**Locating a prescribed volume per atom among crystals that contain oxygen**

The aim of this search is to find which of 11 crystals that contain oxygen has a volume per atom of 7.88 Å³, within 0.20 Å³. The volume per atom is calculated for one candidate at a time with LDA in GPAW. For all candidates the mean atomic mass is available in advance. The values are as follows.

```json
[
  {"candidate": "AlGaO3", "structure": "R3m", "mean atomic mass (u)": 28.9},
  {"candidate": "SrGeO3", "structure": "cubic perovskite", "mean atomic mass (u)": 41.6},
  {"candidate": "Zr2GeSnO8", "structure": "Cmm2", "mean atomic mass (u)": 41.8},
  {"candidate": "NaPO3", "structure": "R-3c", "mean atomic mass (u)": 20.4},
  {"candidate": "ZrHfO4", "structure": "Cmmm", "mean atomic mass (u)": 55.6},
  {"candidate": "LuMgScO4", "structure": "I4mm", "mean atomic mass (u)": 44.0},
  {"candidate": "ZnCdSiGeO6", "structure": "R3", "mean atomic mass (u)": 37.4},
  {"candidate": "HfSO", "structure": "P2_13", "mean atomic mass (u)": 75.5},
  {"candidate": "HfGeO4", "structure": "P-4m2", "mean atomic mass (u)": 52.5},
  {"candidate": "ReWMoO9", "structure": "P3m1", "mean atomic mass (u)": 50.8},
  {"candidate": "Mg3ZnO4", "structure": "P4/mmm", "mean atomic mass (u)": 25.3}
]
```

The choice among the candidates draws on earlier results for crystals that contain oxygen, in which those with a higher mean atomic mass mostly also have a larger volume per atom.

1. The first candidate is Mg3ZnO4, whose volume per atom comes out as 9.09 Å³.
2. Because the result is too high, a candidate with a lower mean atomic mass followed, namely NaPO3 with 20.4 u. The calculated value is 7.85 Å³.

This crystal is therefore the one sought, and the search is concluded after two runs.